We search 11 crystals of space group Pm for a formation energy of -1.2471 eV/atom, within 0.0700 eV/atom, calculating one candidate at a time with LDA in SIESTA. The table lists the mean atomic mass of each candidate, which we already know.

```
candidate       mean atomic mass (u)
GeSnSeS3                          61
Ti3TaSi4                          55
LiCuBrCl                          46
CoPtSi2                           78
TaMo3Te3Se5                      104
Mg2Zn4GaIn3O12                    42
Co2Pd2Si3Ge                       61
Ge2Sb4Te7Se                      115
CoNiPt2Si4                        78
NbMoTe2Se2                       100
MgBe3O4                           14
```

Among crystals of space group Pm, a higher mean atomic mass mostly goes with a higher formation energy, according to earlier results. This guides our next pick. We begin the search with Ge2Sb4Te7Se and obtain -0.1295 eV/atom. That is too high, so we turn to a crystal with a lower mean atomic mass: CoPtSi2, with 78 u. It gives -0.7314 eV/atom. Linear estimate: a mean atomic mass of about 46 u. Among the remaining crystals, LiCuBrCl (46 u) comes nearest, and its result is -1.2121 eV/atom. So this is the crystal we want. The search takes three runs in total.